**Target band gap among crystals that contain selenium**

Target: a band gap of 1.68 eV within 0.20 eV, among 11 crystals that contain selenium. Each candidate is calculated in turn with evGW0@PBEsol in VASP. Structures had been relaxed with HSE06+D3 before these calculations.

The mean atomic mass of each candidate is already known:

| candidate | structure | mean atomic mass (u) |
|---|---|---|
| Mg2Al2Se5 | P-3m1 | 55.3 |
| InSe | R-3m | 96.9 |
| Se2C | P4_2/mnm | 56.7 |
| In8SeS7 | R3m | 76.4 |
| Se2C | Pa-3 | 56.7 |
| InSe | P6_3/mmc | 96.9 |
| Se2C | rutile | 56.7 |
| Ga8Se5S3 | P3m1 | 65.6 |
| In8Se7S | R3m | 94.0 |
| Se2C | Cmce | 56.7 |
| H2SeC4N | P2_1/c | 17.9 |

Earlier results for crystals that contain selenium show that a higher mean atomic mass mostly goes with a smaller band gap. This guides the choice among the candidates.

The search starts with Ga8Se5S3, whose band gap comes out as 2.21 eV. To bring the value down, In8SeS7 with a higher mean atomic mass (76.4 u) is calculated next: 1.67 eV. The value falls inside the tolerance, so the search stops with this crystal.